The question is which biaxial strain in the (010) plane brings the strain normal to the plane of TaAlO4 (Pbcn) to -0.76 %, within 0.08 %. Calculations with PBEsol in VASP answer it. Runs are available only at -1, -0.5, +0.5 and +1 %.

First run, at -0.5 %: 0.41 %. The last result was too high. Given that a crystal that is stretched in a plane usually gets thinner across it, +1 % is chosen next. It yields -0.78 %. The target is -0.76 %, and this result is within tolerance. The search ends after two runs. By interpolation, the value -0.76 % is reached at about +0.975 %.